This example shows how to search 9 crystals that contain magnesium for a minimum direct gap of 4.61 eV, to within 0.10 eV, by calculating the minimum direct gap of one candidate at a time with GLLB-SC in GPAW 26.7.0. These calculations start from crystal structures that had been relaxed with another method, namely r2SCAN.

The mean atomic mass is already known for all the candidates. It is listed below.

\begin{tabular}{lrr}
\hline
candidate & structure & mean atomic mass (u) \\
\hline
Mg5HgS6 & P3m1 & 42.87 \\
Mg3Zn3Cd2Se8 & Cmm2 & 70.35 \\
MgZn3Se4 & P3m1 & 67.04 \\
MgCd2HgS4 & P3m1 & 72.24 \\
MgSe & rock salt & 51.64 \\
Sr2MgWO6 & Fm-3m & 47.94 \\
MgPbSeS & Pmm2 & 85.63 \\
Mg6ZnCdO8 & P2/m & 28.23 \\
MgO2 & Pa-3 & 18.77 \\
\hline
\end{tabular}

We can use earlier results for crystals that contain magnesium here: those with a higher mean atomic mass mostly have a smaller minimum direct gap, so this guides the choice.

1. The search starts with Mg6ZnCdO8, for which we obtain 5.06 eV.
2. That is too high, so we pick a crystal with a higher mean atomic mass: Sr2MgWO6, whose mean atomic mass is 47.94 u. It gives 5.04 eV.
3. The result is above the target, so the next candidate should have a higher mean atomic mass. We choose MgSe, with 51.64 u, and get 4.62 eV.

The result is near enough to 4.61 eV, and this crystal is the one we wanted.